The task is to identify, from 12 crystals of space group P2/m, a crystal whose mean nearest-neighbour distance equals 2.242 Å within 0.030 Å. I proceed candidate by candidate, calculating the mean nearest-neighbour distance with PBE in CP2K 2026.2.

The candidates and their known mean atomic masses are as follows.

```
candidate  mean atomic mass (u)
LiCrF4                    22.49
WMoSO9                    37.99
WMo3                     117.92
TiW3                     149.85
Cu7AgO4                   51.39
Li2GaInO4                 32.80
Hf4Si3Ge                 108.86
WMoTeO9                   45.95
Nb2S5                     49.44
AlCu2Pt                   87.29
Ge3C                      57.48
CuW3                     153.77
```

Earlier results for crystals of space group P2/m show that those with a higher mean atomic mass mostly have a larger mean nearest-neighbour distance. I use this to guide the choice of the next candidate.

The search starts with Cu7AgO4. Its mean nearest-neighbour distance is 1.893 Å. This is too low, so I turned to a crystal with a higher mean atomic mass: Hf4Si3Ge, whose mean atomic mass is 108.86 u. It gives 2.707 Å. A linear estimate from the last two results places the target near a mean atomic mass of 76.03 u. The closest remaining candidate is AlCu2Pt (87.29 u), which gives 2.612 Å. The result is above the target. Moving to a lower mean atomic mass, I took Ge3C, at 57.48 u, which gives 2.042 Å. In all, I made four runs in this search. On the evidence of those runs and of the rule by which candidates were chosen, the crystal I was seeking should have a mean atomic mass between 57.48 u and 87.29 u, but no candidate left untried lies in that interval. The closest value among my results was 2.042 Å, obtained for Ge3C.